### A crystal with the target minimum direct gap among crystals of space group Cm that contain sulfur

This section describes how I searched 10 crystals of space group Cm that contain sulfur for a minimum direct gap of 3.1 eV (within 0.2 eV), computing the minimum direct gap for each candidate in turn with PBE0@PBE in GPAW 26.7.0. I took the geometries from a prior relaxation with r2SCAN.

I used the already known mean atomic masses of the candidates, collected in the following table.

```json
[
  {"candidate": "MgCd5S6", "mean atomic mass (u)": 64.9},
  {"candidate": "Zr2Si2SO7", "mean atomic mass (u)": 31.9},
  {"candidate": "KPH2SO3", "mean atomic mass (u)": 19.0},
  {"candidate": "Na3Y3Se5S", "mean atomic mass (u)": 63.6},
  {"candidate": "Hf2Si2SO7", "mean atomic mass (u)": 46.4},
  {"candidate": "Cd5SeS4", "mean atomic mass (u)": 76.9},
  {"candidate": "Ge2Bi2Te3S2", "mean atomic mass (u)": 112.2},
  {"candidate": "ZnHgS2", "mean atomic mass (u)": 82.5},
  {"candidate": "Zn3SeS2", "mean atomic mass (u)": 56.5},
  {"candidate": "Cd5PbS6", "mean atomic mass (u)": 80.1}
]
```

Earlier results for crystals of space group Cm that contain sulfur show that those with a higher mean atomic mass mostly have a smaller minimum direct gap. I used this to guide the choice of the next candidate.

For the first candidate, Zn3SeS2, the calculation gives 3.6 eV. Since the result exceeds the target, the next candidate has a higher mean atomic mass. I took Na3Y3Se5S (63.6 u) and obtained 4.1 eV. Against the rule of thumb, Na3Y3Se5S moved the result away from the target. The mean atomic mass evidently does not determine the outcome alone, and the search continued. To bring the result down, I turned to Cd5PbS6, which has a higher mean atomic mass of 80.1 u. Its result is 3.2 eV. That is within the tolerance of the target, and I stopped the search at this crystal.